## Adjusting strain along [010] under uniaxial stress to reach a specified transverse strain in In4As2PN (Pm)

Which strain along [010] under uniaxial stress gives In4As2PN (Pm) a transverse strain of −0.3 %, to within 0.1 %? This is determined by calculations with PBE in VASP. Calculations are limited to -2.4, -1.2, +1.2 and +2.4 %.

Run 1, at +2.4 %: −0.6 %.

The current value is too low. Since a crystal that is stretched in one direction usually shrinks across it, the next run uses −1.2 %, which gives 0.3 %.

From the last two runs, a linear estimate gives roughly +1.2 %. The closest setting that can be used is +1.2 %. It yields −0.3 %.

This matches the target within tolerance. Three runs in total.

The following table gives all runs in the order in which they were carried out.

| strain (%) | transverse strain (%) |
|---|---|
| 2.4 | −0.6 |
| −1.2 | 0.3 |
| 1.2 | −0.3 |